Matching a wanted surface energy within films that contain tin

The question here is which of 10 films that contain tin has a surface energy of 1.3 J/m², within 0.1 J/m². We calculate the surface energy for one candidate at a time, using MACE-MPA-0 in MACE 0.3.16.

Earlier calculations provide the mean nearest-neighbour distance of every candidate, as summarized in the following table.

```
candidate        crystal structure    film  mean nearest-neighbour distance (Å)
SnSe(001)                rock salt  12.0 Å                                2.754
GeSn2N4(010)                P2_1/m   6.6 Å                                1.902
CsRbSnBr6(110)               F-43m  11.8 Å                                2.895
NiCuAgSn(110)                F-43m   4.4 Å                                2.640
Ca2SnO4(010)                  Pbam  14.5 Å                                2.163
Zn2GeSn2O8(100)               C2/m  10.4 Å                                1.968
AuSn(10-10)              NiAs type  15.3 Å                                2.840
NiAuSn2(11-20)               P-3m1   6.3 Å                                2.621
Sr2TiSnO6(100)                I4/m   5.6 Å                                2.023
MgSn2O3(010)                P2_1/m   8.0 Å                                2.064
```

In films that contain tin, as earlier results show, the surface energy mostly decreases as the mean nearest-neighbour distance becomes larger. This served as our guide in the search.

1. The search begins with NiCuAgSn(110). Its surface energy is 0.8 J/m².
2. Since the value is too low, the next choice is Ca2SnO4(010), with a smaller mean nearest-neighbour distance of 2.163 Å. Its result is 1.3 J/m².

This is within the tolerance of the target value, so this crystal is the one we wanted and no further candidates need to be checked.